## Mg2CdSn5O8 (Pm): the pressure that gives the wanted density

At which pressure does the density of Mg2CdSn5O8 (Pm) come to 5.676 g/cm³, within 0.030 g/cm³? This is determined with r2SCAN+D3(BJ) in VASP. No settings other than 0, 2, 4 and 6 GPa were considered in the runs.

A first run at 0 GPa gives 5.406 g/cm³.
So far the value is too low. 2 GPa is tried next, since pressure raises the density. It gives 5.675 g/cm³.
With this, the tolerance is satisfied. In total, two runs were made.